The share of Mo replaced by Pb is varied until the calculated lattice parameter c of TaMo5 (Cmmm) comes within 0.0060 Å of 3.3041 Å. All runs use PET-MAD-S 1.6 in UPET 0.3.1. Calculations can be carried out only at the following settings: 0, 5, 10 and 20 %.

The initial run is made at 10 % and gives 3.2065 Å. Since the value is too low and its dependence on the setting is not yet known, a further run is made at 5 %. It gives 3.1876 Å. The direction of the last step was wrong. A run at 20 %, on the opposite side, yields 3.3037 Å. This result lies within the tolerance, and the search ended.

In order of execution, the runs were as follows.

```
share replaced (%)   c (Å)
10                  3.2065
5                   3.1876
20                  3.3037
```